At what thickness of a film with (10-11) faces does the band gap of MgSiO3 (R-3) reach 2.8 eV, within 0.1 eV? We answer this with calculations using LDA in VASP 6.6.1. Only the following settings are available for runs: 3.9, 7.8, 11.7 and 15.6 Å.

A first calculation at 11.7 Å yields 3.4 eV. The value is above the target. With only one run we do not yet know the direction, so we try 15.6 Å and obtain 3.5 eV.

We moved away from the target, so the next run is at 7.8 Å, on the opposite side. It gives 3.3 eV. The change was in the right direction but too small. Going further, to 3.9 Å, we find 2.9 eV. We have reached the target of 2.8 eV within the tolerance, which ends the search.